### The share of V replaced by Nb at which V3Ni (Pm-3n) reaches a given density of states near the Fermi level

The question here is what share of V replaced by Nb brings the density of states near the Fermi level of V3Ni (Pm-3n) to 1.217 states/eV per atom, within 0.010 states/eV per atom. Runs with optB88-vdW in VASP 6.6.1 are used to find it. All crystal structures in this set come from an earlier relaxation with r2SCAN. Calculations exist at 0, 16.7, 66.7, 83.3 and 100 %. Settings in between were not run.

The first setting tried is 16.7 %, and the result is 1.341 states/eV per atom. The result lies above the target. To learn which way to go, a second run is made at 66.7 %, giving 1.265 states/eV per atom. A straight line through the last two runs reaches the target at about 98 %. The nearest available setting is 100 %, which gives 1.153 states/eV per atom. The last two runs define a straight line that meets the target at about 81 %. The nearest setting available is 83.3 %, where the calculation gives 1.220 states/eV per atom. This meets the target of 1.217 states/eV per atom within the tolerance. The search took four runs in total.